For GaP (wurtzite), the biaxial strain in the (11-20) plane is sought at which the density comes to 3.942 g/cm³, within 0.010 g/cm³. Each run is a calculation with PET-MAD-S 1.6 in UPET 0.3.1. The set of settings at which calculations were possible is limited to 0, +1.5, +3 and +4.5 %.

At +1.5 %, the initial run yields 4.040 g/cm³. Given that the present result is too high, and given that stretching a crystal usually lowers its density, the appropriate next setting is +3 %. It gives 3.947 g/cm³. This lies within the tolerance around the target of 3.942 g/cm³, and the search ends after two runs.